### Pressure and the mean nearest-neighbour distance of TiMo4 (R-3m)

The aim was to find the pressure at which the mean nearest-neighbour distance of TiMo4 (R-3m) reached 2.662 Å, within 0.001 Å. Each run was a PET-OMat-S calculation in UPET. Only 0, 2, 4 and 6 GPa were available as settings for the runs.

The search began at 0 GPa, which gave 2.674 Å.

The value so far was too high. Since pressure usually brings the atoms closer together, the next run used 4 GPa, which gave 2.662 Å.

That value was close enough to 2.662 Å, and the search stopped there, having taken two runs.